Locating a wanted transverse speed of sound among crystals of space group Imma

Which of 14 crystals of space group Imma reaches a transverse speed of sound of 3.309 km/s, within 0.100 km/s? To answer this, the transverse speed of sound is calculated with PBEsol in the unnamed code, one candidate after another. Earlier calculations have already provided the mean nearest-neighbour distance for every candidate, and these values are collected below.

```
candidate  mean nearest-neighbour distance (Å)
AlCuMo                                  2.5235
PtSnTe4                                 2.7255
TaAlCu                                  2.5900
ScInN2                                  2.2534
TiAlCu                                  2.5884
LiTaTeO6                                1.9984
LiInTe2                                 2.9195
WSnS4                                   2.4253
MgZnSiS4                                2.3392
ZnAlGaO4                                1.9361
PtSnSe4                                 2.5388
ZnAlInO4                                1.9729
PtSnS4                                  2.4120
Ca3SiS                                  2.7418
```

Among crystals of space group Imma, a larger mean nearest-neighbour distance has mostly gone together with a lower transverse speed of sound in earlier results, which provides a guide for the search.

The first crystal calculated is Ca3SiS, which gives 2.814 km/s.

Because the value is below the target, TaAlCu is tried next, since its mean nearest-neighbour distance of 2.5900 Å is smaller. It returns 3.295 km/s.

TaAlCu meets the target with 3.295 km/s, and the search ends after two runs.